# Selecting from crystals of space group R3m that contain phosphorus by their elastic constants C12

Among 11 crystals of space group R3m that contain phosphorus, the task is to identify a crystal whose elastic constant C12 equals 57.6 GPa within 0.4 GPa. Each candidate in turn is calculated with PET-OMAD-S+D3(BJ) in UPET. The formation energy of each candidate, known from earlier calculations, is listed in the table below.

| candidate | formation energy (eV/atom) |
|---|---|
| Zn2PBr | −0.363 |
| Al2AsP | −0.429 |
| Al5As2P3 | −0.444 |
| In5SbP4 | −0.090 |
| Ga5As4P | −0.283 |
| AsPTe2Se | −0.009 |
| Ga3In2P5 | −0.255 |
| Al4InP5 | −0.424 |
| Al4In3As4P3 | −0.264 |
| WPBr | −0.203 |
| Al5AsP4 | −0.477 |

Earlier results for crystals of space group R3m that contain phosphorus indicate that a higher formation energy mostly goes together with a lower elastic constant C12. The choice of candidates was based on this.

As a starting point, Ga3In2P5 is calculated, giving an elastic constant C12 of 50.9 GPa. As this is below the target, the next candidate is Al4InP5, whose formation energy of −0.424 eV/atom is lower. Its calculation yields 57.6 GPa. Since this lies within the tolerance, the crystal in question is the one sought, and the search stops after two runs.